Finding a crystal with the wanted density of states near the Fermi level among crystals that contain nickel

Which of these 15 crystals that contain nickel reaches a density of states near the Fermi level of 0.99 states/eV per atom, within 0.03 states/eV per atom? We find out by running r2SCAN in VASP on one candidate after another. For reference, these are the mean nearest-neighbour distances of the candidates from earlier calculations.

\begin{tabular}{lr}
\hline
candidate & mean nearest-neighbour distance (Å) \\
\hline
CaNiH3 (cubic perovskite) & 1.896 \\
Ni3Pb2Se2 (R-3m) & 2.446 \\
AlNi4Ge3 (Im-3m) & 2.515 \\
TiNi3Si3Ge (Pm) & 2.358 \\
NiMo2 (I4/mmm) & 2.644 \\
Al2Ni (I4\_1/amd) & 2.477 \\
AlNiAgRu (F-43m) & 2.614 \\
FeNi6Pd (P4/mmm) & 2.480 \\
Ni3Pd3Si2Ge (P-6) & 2.375 \\
Co6NiPt (P-6m2) & 2.461 \\
Ta2Ni (I4/mcm) & 2.558 \\
GaNi3 (Fm-3m) & 2.432 \\
Fe2Ni3Pd2Pt (Pmm2) & 2.570 \\
Ni3Cu3Sn2 (R-3m) & 2.560 \\
NiPtSiGe (P2\_1/m) & 2.367 \\
\hline
\end{tabular}

Earlier results for crystals that contain nickel show that those with a larger mean nearest-neighbour distance mostly have a higher density of states near the Fermi level. We use this to guide the choice.

First up is AlNi4Ge3, with a density of states near the Fermi level of 0.38 states/eV per atom. Since the result is below the target, we pick AlNiAgRu, with a larger mean nearest-neighbour distance of 2.614 Å. Result: 0.98 states/eV per atom. That matches 0.99 states/eV per atom within the tolerance, so this crystal is our answer.